We sought the share of As replaced by P at which Al3Ga2InAs6 (Cm) had a lattice parameter a of 14.977 Å, within 0.030 Å, and answered the question with PBEsol in VASP. Only the settings 0, 16.7, 66.7, 83.3 and 100 % were open to calculation.

Starting at 83.3 %, the calculation gave 14.605 Å. The value was too low. Since one run alone did not indicate the direction, a second one followed at 16.7 %, giving 14.989 Å. This lay within the tolerance of the target, and the search ended there after two runs.